### Target band gap across crystals that contain zinc

Which of 12 crystals that contain zinc has a band gap of 2.75 eV, within 0.10 eV? The band gap is calculated with PBE in Quantum ESPRESSO, one candidate at a time. The formation energy of every candidate is known from earlier calculations:

<table>
<tr><th>candidate</th><th>structure</th><th>formation energy (eV/atom)</th></tr>
<tr><td>Zn5NiCu4</td><td>P4/mmm</td><td>−0.1145</td></tr>
<tr><td>MgZn3Cd2O6</td><td>C222</td><td>−1.4469</td></tr>
<tr><td>Zn3SnO4</td><td>P3m1</td><td>−1.2471</td></tr>
<tr><td>MnZnPb2O4</td><td>P4/mmm</td><td>−1.0536</td></tr>
<tr><td>Zn2WMoO8</td><td>I-4</td><td>−1.7656</td></tr>
<tr><td>ZnCd2SnO4</td><td>Pmm2</td><td>−1.1083</td></tr>
<tr><td>MgZnTe2</td><td>Pmn2_1</td><td>−0.6508</td></tr>
<tr><td>Mg8ZnCdO10</td><td>C2/m</td><td>−2.3497</td></tr>
<tr><td>Mg2ZnCdS4</td><td>I-42m</td><td>−1.0744</td></tr>
<tr><td>Ba3Mg2ZnB3O9F3</td><td>R3</td><td>−2.8335</td></tr>
<tr><td>MgZnIn4N4F4</td><td>F-43m</td><td>−0.7865</td></tr>
<tr><td>CaZnPI</td><td>R3m</td><td>−0.9722</td></tr>
</table>

For crystals that contain zinc, earlier results show formation energy and band gap mostly moving in opposite directions. A higher formation energy therefore points to a smaller band gap.

Candidate one is CaZnPI, at 1.57 eV.

The value falls short of the target, which points to a lower formation energy. Zn2WMoO8, with −1.7656 eV/atom, gives 2.69 eV.

This is the crystal the search was looking for.